The question here is which of the 8 crystals of space group I4_1/amd that contain oxygen comes to a band gap of 2.58 eV, to within 0.20 eV. Calculations are done one candidate at a time, with r2SCAN+rVV10 in VASP 6.6.1. The crystal structures had been relaxed beforehand with PBE, not with the method used for these calculations.

Each candidate's mean atomic mass, known in advance, is as follows.

| candidate | mean atomic mass (u) |
|---|---|
| HfSiO4 | 45.1 |
| NbO2 | 41.6 |
| SnSiO4 | 35.1 |
| MnZnO2 | 38.1 |
| MnFeO2 | 35.7 |
| HfO2 | 70.2 |
| LaVO4 | 42.3 |
| TiO2 | 26.6 |

The choice was guided by earlier results for crystals of space group I4_1/amd that contain oxygen: where the mean atomic mass is higher, the band gap is mostly larger as well.

The search begins with HfO2, whose band gap comes out at 4.92 eV. With the result too high, the next choice is HfSiO4, which has a lower mean atomic mass (45.1 u). The calculation gives 5.87 eV. Against expectation, HfSiO4 took the result away from the target. Clearly more than mean atomic mass is involved. The search proceeds with the remaining candidates. To bring the value down, a candidate with a lower mean atomic mass is needed. TiO2, whose mean atomic mass is 26.6 u, gives 2.47 eV. That matches 2.58 eV closely enough, so the search stops after three runs.